The search covers 10 crystals that contain antimony. The goal is a Debye temperature within 7.0 K of 362.0 K, computed with SevenNet-l3i5 in SevenNet 0.13.0 for one candidate after another.

The candidates and their known mean atomic masses:

| candidate | structure | mean atomic mass (u) |
|---|---|---|
| Al4SbP3 | Amm2 | 40.3 |
| Ga2SbAs | P-4m2 | 84.0 |
| Y2V2AlSb | Amm2 | 71.4 |
| AlSb3As4 | Pmm2 | 86.5 |
| CoNiSbAs | P3m1 | 78.6 |
| Pb2SbAs3O12 | P312 | 52.9 |
| K4Ag2SbAs | Amm2 | 71.1 |
| PbSbAsO6 | P-31c | 55.5 |
| Ga6InSb5P2 | R3m | 86.0 |
| In2SbP | P3m1 | 95.6 |

Earlier calculations on crystals that contain antimony show mean atomic masses and Debye temperatures mostly moving in opposite directions: a higher mean atomic mass tends to come with a lower Debye temperature. The search relies on this.

The first calculation, for Al4SbP3, gives a Debye temperature of 396.4 K.

Since the value exceeds the target, we pick Pb2SbAs3O12, with a higher mean atomic mass of 52.9 u. Its result is 378.8 K.

A straight line through the last two results puts the target at a mean atomic mass of about 64.9 u. Of the remaining candidates, K4Ag2SbAs comes nearest (71.1 u) and gives 150.2 K.

By a linear estimate, the target corresponds to a mean atomic mass of about 54.2 u. The next candidate is PbSbAsO6, nearest at 55.5 u, which gives 362.5 K.

The result meets the target, so this crystal ends the search.